The aim was to find the share of In replaced by Al at which the shear modulus of In4Sb3As (P-43m) reached 29.6 GPa, within 0.6 GPa. This was determined by calculations with PBEsol in VASP. Only the settings 25, 50, 75 and 100 % were open to calculation.

Starting at 25 %, the calculation returned 22.2 GPa. At the outermost setting, the first run had returned a value below the target. The search continued on the one remaining side with 75 %, which gave 27.9 GPa. A linear estimate from the last two runs gave about 90 %, and the calculation was therefore made at 100 %, the nearest setting, yielding 30.9 GPa. The search ended without a matching setting. Between 75 % and 100 %, which were adjacent, the results bracketed 29.6 GPa without either lying within the tolerance. The nearest value, 30.9 GPa, belonged to 100 %. A straight line through both results crossed 29.6 GPa near 89 %.